### Which pressure brings MgCu2O4 (I4_1/a) to the wanted lattice parameter a?

We look for the pressure at which the lattice parameter a of MgCu2O4 (I4_1/a) reaches 5.409 Å, within 0.004 Å, and answer this with SevenNet-l3i5 calculations in SevenNet. At present the workflow accepts just the settings 0, 1.5, 3 and 6 GPa.

Our first run uses 0 GPa and returns 5.453 Å.

The current value is too high, and pressure usually shortens the lattice parameters. The next run therefore uses 1.5 GPa and returns 5.431 Å.

A straight line through the last two runs reaches the target at about 3.0 GPa. The nearest available setting is 3 GPa, and it gives 5.409 Å.

This falls within the tolerance, which completes the search in three runs.